Runs with PW91+SOC in FLEUR MaX-R8.1 are to find the biaxial strain in its plane at which the minimum direct gap of GaS (single layer) is 2.046 eV, within 0.040 eV. All structures had been relaxed with PBE before these calculations. Settings other than -1.2, 0, +1.2 and +2.4 % cannot be run.

Start at 0 %, giving 2.305 eV. The result is too high. To find the direction, a run at -1.2 % follows: 2.604 eV. The last two points, joined by a straight line, give about +1.0 %. Closest available is +1.2 %, giving 2.033 eV. This is within tolerance, and the search ends after three runs.